**Search over biaxial strain in the (100) plane for a wanted strain normal to the plane of LiSbSe2 (I4_1/amd)**

For LiSbSe2 (I4_1/amd), the biaxial strain in the (100) plane was sought at which the strain normal to the plane equals −0.437 %, within 0.050 %. The answer was obtained from PET-OMat-S+D3(BJ) calculations in UPET 0.3.1. Runs can only be carried out at the following settings: -1.5, -0.75, +0.75 and +1.5 %.

First, a run at −0.75 % was made, giving 0.294 %. It is known that a crystal that is stretched in a plane usually gets thinner across it. With the current value too high, the search was therefore moved to +1.5 %, where −0.463 % was found. The tolerance is met by this value, so the search was concluded. An interpolation between the runs places exactly −0.437 % at about +1.423 %.